The aim is to find the biaxial strain in the (001) plane that brings the band gap of BaYSe2F (P4/mmm) to 1.397 eV, within 0.007 eV. We answer this with PBEsol in Quantum ESPRESSO. The available settings are limited to -3, -2, -1 and 0 %.

The first run, at 0 %, gives 1.435 eV.

Since the first run starts from the edge of the range and gives too high a value, the search can only move one way. The run with −2 % follows and gives 1.349 eV.

From a straight line through the two most recent runs, the target lies at roughly −0.9 %. At −1 %, the closest available setting, we find 1.395 eV.

At −1 %, the value of 1.395 eV lies within the tolerance, so the search stops here after three runs.

The table that follows gives each run described above, in chronological order.

| strain (%) | band gap (eV) |
|---|---|
| 0 | 1.435 |
| −2 | 1.349 |
| −1 | 1.395 |